I am looking for the share of Ge replaced by Si at which the formation energy of Ni2PdPtGe4 (Pm) comes to -0.425 eV/atom (within 0.009 eV/atom), using r2SCAN in the unnamed code. I have set up calculations at 0, 25, 50, 75 and 100 % only. Settings between these values are not possible.

My first calculation was at 100 %. The result is -0.531 eV/atom.

First run: extreme setting, value too low. Remaining settings lie on one side. Run at 50 % gives -0.430 eV/atom.

This result lies within the tolerance, and I ended the search at this point.